Finding the shear strain between [001] and [100] at which TaNbW2S8 (Cmmm) reaches a target mean nearest-neighbour distance

The aim was to find the shear strain between [001] and [100] that brings the mean nearest-neighbour distance of TaNbW2S8 (Cmmm) to 2.395 Å, within a tolerance of 0.001 Å, on the basis of PET-OMat-S calculations carried out in UPET 0.3.1. Runs can be carried out only at 0, +1.5, +3 and +4.5 %, with no intermediate settings.

The first run, at 0 %, gives 2.400 Å.
With the first run placed at one end of the range of settings and its result too high, all remaining candidates lie on a single side. Among them, +3 % comes next, and it gives 2.395 Å.
With this result inside the tolerance, the search stops, having taken two runs in total.